Finding the strain along [001] under uniaxial stress that gives IrRuSi2 (P4/mmm) the wanted minimum optical phonon frequency

The question here is what strain along [001] under uniaxial stress brings the minimum optical phonon frequency of IrRuSi2 (P4/mmm) to 88.46 cm⁻¹, to within 0.60 cm⁻¹. Calculations with PBE in SIESTA answer it. Calculations were possible at -1.5, 0, +1.5 and +3 %, and at no other settings.

Starting at 0 % gives 97.54 cm⁻¹. That's too high, and one run doesn't show which way to go, so the next is at +1.5 %. It gives 93.11 cm⁻¹. Drawing a straight line through the last two results puts the target near +3.1 %. I ran the nearest setting, +3 %, and got 88.49 cm⁻¹. So +3 % it is, with 88.49 cm⁻¹, close enough to 88.46 cm⁻¹. That took three runs.